Among 10 crystals with the zinc-blende structure, a crystal is sought with a minimum direct gap of 1.5 eV, within a tolerance of 0.2 eV. The minimum direct gap of each candidate is calculated in turn with RPBE, using GPAW 26.7.0. The structures used here are those obtained from a previous relaxation with PBEsol. The following table lists the candidates together with their known mean atomic mass.

```
candidate,mean atomic mass (u)
GaAs,72.32
BeS,20.54
BeTe,68.31
GaP,50.35
BeSe,43.99
SiC,20.05
MgS,28.18
CdS,72.23
ZnTe,96.49
InP,72.90
```

Among crystals with the zinc-blende structure, a higher mean atomic mass has in earlier results mostly gone together with a smaller minimum direct gap. The search draws on this tendency.

For GaP, the first candidate, the calculation yields 2.1 eV.

Since the value exceeds the target, the next candidate should have a higher mean atomic mass. The choice falls on CdS (72.23 u), which gives 1.3 eV.

This identifies the crystal sought, and the search concludes after two runs.